A search among crystals that contain lithium for a chosen minimum direct gap

My question here is which of 9 crystals that contain lithium reaches a minimum direct gap of 2.78 eV, with a tolerance of 0.30 eV. I answered it by calculating candidates one after another with G0W0@PBE in VASP. The atomic positions and cell shapes are those obtained by an earlier relaxation with PBEsol.

I list here the mean atomic mass of the candidates, a quantity already available for all of them.

| candidate | structure | mean atomic mass (u) |
|---|---|---|
| CaLiSb | P4/nmm | 56 |
| LiCNO | R3m | 12 |
| LiGaS2 | P-3m1 | 35 |
| LiCl | CsCl type | 21 |
| SrLiIn3P4 | P-43m | 63 |
| LiZnP | half-Heusler | 34 |
| LiMgBi | half-Heusler | 80 |
| LiTa2AgO6 | R3 | 57 |
| LiHO | R3m | 8 |

To choose among the candidates, I rely on a trend seen in earlier results for crystals that contain lithium: where the mean atomic mass is higher, the minimum direct gap is mostly smaller. I began with LiCNO, for which the minimum direct gap comes out as 7.91 eV. Since the value exceeds the target, the next candidate should have a higher mean atomic mass. I chose LiTa2AgO6 (57 u) and obtained 3.78 eV. From the last two results, a linear estimate gives a mean atomic mass of about 68 u for the target. The candidate left with the closest mean atomic mass is SrLiIn3P4 (63 u), and it gives 0.85 eV. In all, I made three runs in this search. On the evidence of those runs and of the rule by which candidates were chosen, the crystal I was seeking should have a mean atomic mass between 57 u and 63 u, but no candidate left untried lies in that interval. The closest value among my results was 3.78 eV, obtained for LiTa2AgO6.